This search asks which of 12 crystals of space group P-3m1 that contain fluorine reaches an elastic constant C13 of 25.61 GPa, within 3.00 GPa. The elastic constant C13 is computed for a single candidate at each step, with SevenNet-l3i5 in SevenNet 0.13.0. Earlier work has given us the mean nearest-neighbour distance for all candidates, shown in the following table.

| candidate | mean nearest-neighbour distance (Å) |
|---|---|
| Cs4NbPtF12 | 2.218 |
| Cd2HgF6 | 2.378 |
| Ag8OF3 | 2.426 |
| Ag8O3F | 2.351 |
| BaCa2F6 | 2.390 |
| SrCa2F6 | 2.387 |
| Lu2YF9 | 2.220 |
| ZnCd2F6 | 2.250 |
| SrCd2F6 | 2.376 |
| Cs4PtRuF12 | 2.242 |
| Dy2CF2 | 2.408 |
| Cs4PtRhF12 | 2.241 |

Among crystals of space group P-3m1 that contain fluorine, a larger mean nearest-neighbour distance has mostly gone with a higher elastic constant C13 in earlier results, which helps us decide what to try.

Our first calculation is for Dy2CF2, and it gives an elastic constant C13 of 75.19 GPa. Too high. We move to ZnCd2F6, whose mean nearest-neighbour distance is smaller at 2.250 Å, and get 85.85 GPa. With ZnCd2F6, the result went the wrong way, so the mean nearest-neighbour distance clearly is not the whole story. We keep searching. With the result above the target, the next choice is Cs4NbPtF12, which has a smaller mean nearest-neighbour distance of 2.218 Å. Its result is 6.94 GPa. Linear estimate from the last two results: a mean nearest-neighbour distance of about 2.226 Å. The nearest remaining candidate is Lu2YF9, with 2.220 Å, and it gives 25.81 GPa. With this result within the tolerance, we have found our crystal after four runs in total.